Calculations with PET-OMAD-S in UPET are used to find a strain along [110] under uniaxial stress for Ga2In4Sb3As3 (P-4m2). At that setting, the volume per atom should equal 29.61 Å³ within 0.01 Å³. The choice of setting is limited. A run can be made at 0, +1, +2 and +3 % only.

The search starts at 0 %, which gives 29.36 Å³. The current value is too low. We recall that stretching a crystal usually gives it more volume. This points to +2 % as the next setting, and the calculation gives 29.53 Å³. A straight line through the two latest results suggests about +2.9 %. Since +3 % is the nearest setting, we run there. It gives 29.61 Å³. This is within the tolerance. No further run is needed.

The runs described so far are gathered in the table below, in their original order.

| strain (%) | volume per atom (Å³) |
|---|---|
| 0 | 29.36 |
| 2 | 29.53 |
| 3 | 29.61 |